This search looks for the biaxial strain in the (001) plane that gives Ti3VB4 (Pm) a volume per atom of 10.295 Å³ ± 0.030 Å³. The runs are made with PBE in Quantum ESPRESSO. Runs are possible only at 0, +1, +2 and +3 %.

The search starts at 0 %. The result is 10.239 Å³. So far the value is too low. It is known that stretching a crystal usually gives it more volume. This points to +2 % as the next setting. The result is 10.555 Å³. The target lies somewhere between the runs at 0 % and +2 %. Next comes a run at +1 %, which gives 10.396 Å³. The search ends without a match. Between the neighbouring settings 0 % and +1 %, the results bracket 10.295 Å³. Neither is close enough. The best is 0 %, with 10.239 Å³. A straight line puts the target at about +0.4 %.